For ZnSiN2 (P3m1), the task is to locate the pressure that gives a mean nearest-neighbour distance of 1.770 Å, with a tolerance of 0.001 Å. The runs are done with AM05 in SIESTA. The calculations can only be run at the following settings: 0, 1.5, 3, 4.5 and 6 GPa.

We start at 0 GPa and obtain 1.783 Å. As pressure usually brings the atoms closer together, and the present value is too high, the search moves towards 3 GPa. With this setting we obtain 1.776 Å. A straight line through the last two runs reaches the target at about 5.6 GPa. The nearest setting available is 6 GPa, which gives 1.770 Å. This result is close enough to the target of 1.770 Å, and the search stops after three runs.